Which of 12 films that contain niobium has an ionisation energy of 6.22 eV, within 0.10 eV? The candidates were calculated one at a time with PBEsol in Quantum ESPRESSO 7.5 to answer this.

Known from earlier work, the band gap of each candidate appears in the table below.

```
candidate	crystal structure	film	band gap (eV)
NbVO5(010)	Cm	5.6 Å	1.8
Li2TaNbO6(11-20)	R-3	10.3 Å	3.1
Cs2NbCuSe4(100)	Fddd	5.7 Å	0.2
ScNbO4(001)	P2/c	10.1 Å	3.1
Ba2LaNbO6(010)	C2/m	12.1 Å	2.6
NaNbO3(10-11)	R-3	8.9 Å	3.8
NbAlO4(001)	C2/m	12.3 Å	3.3
LaNbO4(010)	C2/c	17.1 Å	3.5
HfNbO4(100)	P-42_1m	9.6 Å	0.4
NbCoO4(110)	C2/m	7.2 Å	0.3
Na2TaNbO6(11-20)	R-3	5.5 Å	3.5
YNbO4(001)	P2/c	5.3 Å	4.1
```

The choice of candidates was guided by a trend seen earlier for films that contain niobium: where the band gap is larger, the ionisation energy is mostly higher as well.

The first calculation, for YNbO4(001), gives an ionisation energy of 7.27 eV.

The value is too high, which points to a crystal with a smaller band gap, and Li2TaNbO6(11-20), whose band gap is 3.1 eV, yields 7.03 eV.

Since the result lies above the target, the next candidate has a smaller band gap. It is NbVO5(010), at 1.8 eV, and it gives 6.58 eV.

A linear estimate from the two latest results places the target near a band gap of 0.8 eV, so HfNbO4(100), whose band gap of 0.4 eV is the closest among those remaining, is next. It gives 4.41 eV.

Taken together, the results so far and the rule guiding the search place the sought crystal at a band gap between 0.4 eV and 1.8 eV. None of the untried candidates falls in that interval, so the search ends here without a match. The nearest result was that of NbVO5(010), at 6.58 eV.